Among 13 crystals of space group R3m, which one has a minimum direct gap of 2.22 eV to within 0.09 eV? We calculate the minimum direct gap with PBE+D3(BJ) in Quantum ESPRESSO 7.5, taking one candidate at a time. The following table gives the mean nearest-neighbour distance for each candidate. All values come from earlier calculations.

\begin{tabular}{lr}
\hline
candidate & mean nearest-neighbour distance (Å) \\
\hline
MgZnBrN & 2.286 \\
GaSe & 2.459 \\
RbIO3 & 2.089 \\
LiPO3 & 1.563 \\
GaInTeSe & 2.645 \\
LiAsNF & 1.893 \\
Be2PI & 2.174 \\
BiSbTeSe2 & 2.907 \\
InSbS3 & 2.637 \\
ZnAl2S4 & 2.291 \\
Bi4Te3S3 & 2.955 \\
HgPbTe2 & 2.901 \\
RbO3F & 1.890 \\
\hline
\end{tabular}

Earlier results for crystals of space group R3m show that those with a larger mean nearest-neighbour distance mostly have a smaller minimum direct gap. We use this to guide the choice among the candidates.

For MgZnBrN, the first candidate, the calculation yields 1.26 eV. Too low. Following the rule of thumb, we move to a smaller mean nearest-neighbour distance and calculate RbO3F (1.890 Å), which gives 2.27 eV. The result agrees with the target within the tolerance, so the search ends with this crystal.